At what share of Te replaced by Se does LiScTe2 (R3m) reach a lattice parameter a of 4.47 Å, within 0.01 Å? I worked it out with PBEsol calculations in VASP. Runs are only possible at 0, 25, 50, 75 and 100 %, so I'll stick to those.

I started at 0 % and got 4.59 Å.

With the first run placed at one end of the range of settings and its result too high, all remaining candidates lie on a single side. Among them, 50 % comes next, and it gives 4.45 Å.

Because 0 % and 50 % enclose the target, I went to 25 %, which lies between them. The result is 4.50 Å.

I ended up bracketing 4.47 Å between 25 % and 50 %. These are adjacent settings and neither gets within the tolerance. Of the two, 50 % comes closest at 4.45 Å, and linear interpolation puts the target at about 40 %.